Among 12 crystals that contain tellurium, one is sought whose effective hole mass equals 0.56 mₑ within 0.01 mₑ. Each candidate is calculated in turn with r2SCAN in VASP 6.6.1. Values of the band gap for the candidates are known from earlier calculations and are collected below.

<table>
<tr><th>candidate</th><th>band gap (eV)</th></tr>
<tr><td>In2Cu2TeS3 (C2)</td><td>0.356</td></tr>
<tr><td>CdPb3Te2Se2 (Cm)</td><td>0.863</td></tr>
<tr><td>ZnCdTe2 (Cm)</td><td>1.376</td></tr>
<tr><td>Mg5Te3Se2 (R3m)</td><td>2.421</td></tr>
<tr><td>Zn3PbTe2Se2 (Pm)</td><td>0.855</td></tr>
<tr><td>Ge2PbTe2Se (Cm)</td><td>0.586</td></tr>
<tr><td>Sc2Ge2Te4S (Cm)</td><td>1.049</td></tr>
<tr><td>CdPbTeSe (Pmm2)</td><td>0.743</td></tr>
<tr><td>SnPb2Te2Se (P-3m1)</td><td>0.552</td></tr>
<tr><td>MgZnTe2 (Cm)</td><td>2.330</td></tr>
<tr><td>Mg3Zn2CdTe6 (Cm)</td><td>2.103</td></tr>
<tr><td>Mg2AlCuTe4 (I-42m)</td><td>1.949</td></tr>
</table>

Earlier results for crystals that contain tellurium indicate that the band gap and the effective hole mass mostly rise together. Candidates with a larger band gap are therefore expected to have a larger effective hole mass.

1. Starting with MgZnTe2, the search obtains an effective hole mass of 0.37 mₑ.
2. Because the last result is too low, the search moves to a crystal with a larger band gap, namely Mg5Te3Se2 (2.421 eV). The result is 0.56 mₑ.

Since this result is within the tolerance of the target value, the search among the candidates is complete.